We have 11 films with (010) faces and want the one with a work function of 3.89 eV, allowing 0.03 eV. The work function is calculated with PBEsol in GPAW for one candidate at a time.

The following table shows the mean nearest-neighbour distance for all candidates, known from earlier calculations.

```
candidate	crystal structure	film	mean nearest-neighbour distance (Å)
InPb(010)	–	10 Å, In at the surface	3.2288
TiAl2(010)	Pmmn	7.5 Å	2.7500
TiSi2(010)	Fddd	4.1 Å	2.4623
CdCoF4(010)	Cmmm	13.9 Å	2.0612
Zr3Ru2MoSi3(010)	Amm2	17.7 Å	2.5543
InSn(010)	C2/m	6.8 Å	3.1122
TiNiGe(010)	Pnma	5.6 Å	2.3956
SiGeC(010)	Imm2	6.9 Å	2.0034
TiSiGe(010)	Fdd2	8.6 Å	2.5709
TiMo2S4(010)	C2/m	4.7 Å	2.3308
TiNbSi4(010)	Amm2	7.0 Å	2.4689
```

For films with (010) faces, a larger mean nearest-neighbour distance mostly goes with a smaller work function, according to earlier results. This helps us decide which candidate to try. The first candidate is TiNbSi4(010), and its work function comes out as 4.61 eV. The value is too high, so we choose InSn(010), which has a larger mean nearest-neighbour distance of 3.1122 Å. The calculation gives 4.04 eV. The result is above the target. We therefore pick a crystal with a larger mean nearest-neighbour distance, InPb(010) (3.2288 Å), and get 3.91 eV. This is within the tolerance, so this crystal is the one we were looking for.